At which share of Na replaced by Li does the electronic permittivity of NaH (rock salt) reach 3.137, within 0.060? This is answered here by calculations with PBE in VASP. Calculations are available only at the following settings: 0, 25, 50, 75 and 100 %.

Run one is made at 100 %. It gives 4.422. The search began at one boundary of the settings, where the value proved too high. Moving to the only side left, it tries 50 % and finds 3.481. A straight line through the last two runs reaches the target at about 32 %. The nearest available setting is 25 %, which gives 3.271. A linear estimate from the last two results puts the target near 9 %. We run the closest available setting, 0 %, and obtain 3.116. That result is close enough to the target of 3.137, and no further runs are needed.

Each run mentioned above appears in the table below, listed in the order of execution.

```
share replaced (%)	electronic relative permittivity
100	4.422
50	3.481
25	3.271
0	3.116
```